### Finding the biaxial strain in the (001) plane that gives ZnCdP2S6 (C2) a chosen band gap

Using PBE+D3(BJ) in GPAW 26.7.0, we will search for the biaxial strain in the (001) plane at which the band gap of ZnCdP2S6 (C2) comes to 2.08 eV, allowing a deviation of 0.02 eV. Before you choose, check which settings are available. The calculations exist only for -2, -1, 0, +1 and +2 %.

Our first try is at +1 %, and it gives 1.86 eV. The value is too low. To learn which way to move, we need a second point, so we run at −1 % and get 2.07 eV. Since this lies within the tolerance, no further runs are needed.